# Volume per atom of GaInBi2O6 (P-6m2) as a function of pressure

Sought: the pressure that gives GaInBi2O6 (P-6m2) a volume per atom of 14.078 Å³, within 0.030 Å³. All runs were made with PBEsol in VASP. No settings other than 0, 1.5, 3 and 6 GPa were considered in the calculations.

The value obtained in the first run, at 6 GPa, is 13.825 Å³.

The next run used 1.5 GPa, which gave 14.210 Å³. This setting was chosen on the side indicated by physics, since pressure lowers the volume per atom and the preceding value was too low.

The target is estimated at about 3.0 GPa by a straight line through the two latest runs. The nearest setting that can be used is 3 GPa, and it gives 14.075 Å³.

The target 14.078 Å³ is thereby reached within the tolerance, and no further runs were made.